## CsRbSnBr6 (F-43m): the share of Br replaced by Cl that gives a wanted volume per atom

At which share of Br replaced by Cl does the volume per atom of CsRbSnBr6 (F-43m) reach 33.8 Å³, within 0.2 Å³? Calculations with SevenNet-0 in SevenNet 0.13.0 answer this. No setting other than 0, 33.3, 66.7, 83.3 and 100 % can be run.

The run at 100 % comes first and gives 33.4 Å³. With the first run at an extreme setting and its value too low, the search can only continue to one side. 66.7 % gives 35.0 Å³. As the target falls between the results for 66.7 % and 100 %, the run at 83.3 % is next, with 34.3 Å³. The target of 33.8 Å³ falls between the results for 83.3 % and 100 %, two adjacent settings, and neither result is within tolerance. So no setting fits. The closest is 100 % (33.4 Å³), and a straight line between the two meets the target at roughly 93 %.